Which of 10 crystals that contain oxygen has a band gap of 1.97 eV, within 0.20 eV? The band gap is calculated with r2SCAN+rVV10 in VASP, one candidate at a time. The geometries used here were relaxed with r2SCAN in an earlier step.

The candidates and their known mean atomic masses:

```
candidate          mean atomic mass (u)
Sr2PbO3 (Immm)                     71.7
LiGaO2 (I4_1/amd)                  27.2
CrHO2 (I4/m)                       21.3
ZrGe3Sn2O9 (Cmmm)                  46.0
Hf2SnO6 (P-3m1)                    63.5
WSnO4 (P2_13)                      61.1
IrWO5 (I4mm)                       65.2
Hg2O (Pn-3m)                      139.1
BaSrZr2O6 (Fm-3m)                  50.3
Sc2AlGaO6 (Cm)                     28.3
```

Within crystals that contain oxygen, earlier results indicate that the band gap is mostly smaller where the mean atomic mass is higher. This guides which candidate comes next.

The first candidate is LiGaO2, with a band gap of 4.12 eV. This is too high, so the next candidate has a higher mean atomic mass: IrWO5, at 65.2 u. It gives 0.00 eV. Linear estimate: a mean atomic mass of about 47.0 u. Nearest remaining candidate: ZrGe3Sn2O9, at 46.0 u, giving 1.96 eV. This is the crystal the search was looking for.